At which pressure does the minimum direct gap of AlBN2 (P3m1) reach 4.98 eV, within 0.02 eV? Calculations with PBEsol+D3(BJ) in GPAW 26.7.0 can answer this. These calculations start from structures that were already relaxed with PBEsol. Runs were possible at a fixed set of settings only. These were 0, 4, 8 and 16 GPa.

At 8 GPa, the calculation gives 5.25 eV. The result is above the target. We need a second point to learn the direction. At 16 GPa, we get 5.42 eV. A linear estimate from the last two results points to about -4.7 GPa. We run the closest setting, 0 GPa, and get 4.99 eV. That is within the tolerance, and the search ends.

Below is a list of every run, from first to last.

| pressure (GPa) | minimum direct gap (eV) |
|---|---|
| 8 | 5.25 |
| 16 | 5.42 |
| 0 | 4.99 |